Target: an in-plane stress of −1.673 GPa for AlGa6InN8 (P-42m), within 0.200 GPa. Variable: biaxial strain in the (001) plane. Method: PET-OMAD-S in UPET. The available settings are limited to -1, -0.5, +0.5 and +1 %.

The search begins at −1 %, with a result of −2.398 GPa.
The result so far is too low, and more stretching needs more tensile stress. This points to +0.5 %, which gives 1.135 GPa.
A straight line through the last two runs reaches the target at about −0.69 %. The nearest available setting, −0.5 %, gives −1.157 GPa.
The search ends without a match. Settings −1 % and −0.5 % are adjacent and bracket the target of −1.673 GPa. Neither result is within tolerance. Closest: −0.5 %, with −1.157 GPa. A straight line between them gives about −0.71 %.